Matching a target surface energy among films with (001) faces that contain tin

The question was which of 9 films with (001) faces that contain tin had a surface energy of 1.084 J/m², within 0.030 J/m². The surface energy was calculated for one candidate at a time with PET-OMat-S in UPET.

Earlier calculations had given the mean nearest-neighbour distance for each candidate, listed in the table below.

```
candidate        crystal structure    film  mean nearest-neighbour distance (Å)
CuAgSn(001)                 I4/mmm  12.6 Å                                2.738
MnAl2ReSn2(001)              P-4m2  12.2 Å                                2.665
Ni3Sn2Bi2(001)                C2/m  10.4 Å                                2.598
AuSn4(001)                    Ccce   6.5 Å                                2.743
IrSn4(001)                    Ccce   9.5 Å                                2.680
Ni3Sn2(001)                   Pnma   4.1 Å                                2.502
Si2SnO6(001)                  C2/c   7.7 Å                                1.680
Zn2Ni3Sn2(001)                C2/m   9.4 Å                                2.475
SnSe(001)                rock salt   9.0 Å                                2.927
```

The search was guided by a trend seen earlier for films with (001) faces that contain tin: where the mean nearest-neighbour distance was larger, the surface energy was mostly lower.

1. First, MnAl2ReSn2(001) was taken, giving a surface energy of 0.734 J/m².
2. Too low. The search moved to a smaller mean nearest-neighbour distance and chose Zn2Ni3Sn2(001), at 2.475 Å, which gave 1.086 J/m².

This was the crystal sought, and the search ended after two runs.